Finding the pressure that gives HfTi5Si6 (Pmmm) a chosen lattice parameter c

For HfTi5Si6 (Pmmm), the lattice parameter c depends on the pressure. The search seeks a lattice parameter c of 11.41 Å, within 0.01 Å. The calculations use GPAW with PBEsol. The possible settings are 0, 5, 10 and 20 GPa. Values between them were not calculated.

The search starts at 5 GPa. This gives 11.35 Å.

So far the value was too low. The search moved to 0 GPa because pressure usually shortens the lattice parameters. This run gave 11.41 Å.

The value is within the tolerance of the target, so the search stopped.